The question was which of these 15 crystals of four elements has an effective electron mass of 0.99 mₑ, give or take 0.03 mₑ. I ran the candidates one by one with PBE in the unnamed plane-wave code. Here is the minimum direct gap of each candidate from earlier calculations.

```
candidate   structure  minimum direct gap (eV)
Sc2Al3CuO8         P1                    2.124
RbCa2AsSe       I-4m2                    0.811
Cd6TeSe2S3       P31m                    0.512
KBa4P3O        I4/mcm                    1.349
SrSc4PbO8        Amm2                    2.834
ZnCdSnO4         Pmma                    0.537
ScAlCu2O4       P-3m1                    2.269
ZrGe3Sn2O9      P-3m1                    2.289
InGaZnO4          R3m                    1.113
Au2BiSbSe4         Cc                    1.057
Y3ZnTlP4        P-43m                    1.831
SiGeSnO6           P1                    2.978
Mg2ZrHfS6          R3                    2.003
AlGa4InN6          Cm                    1.531
Ba2NaTlI6      P4/mmm                    2.631
```

Earlier results help here. For crystals of four elements, those with a larger minimum direct gap mostly show a larger effective electron mass. So the minimum direct gap guides the search.

KBa4P3O came first, with a result of 0.78 mₑ.

The result was below the target. So I went to a larger minimum direct gap and chose Mg2ZrHfS6 (2.003 eV). That gave 0.99 mₑ.

This one fits, so I stopped here.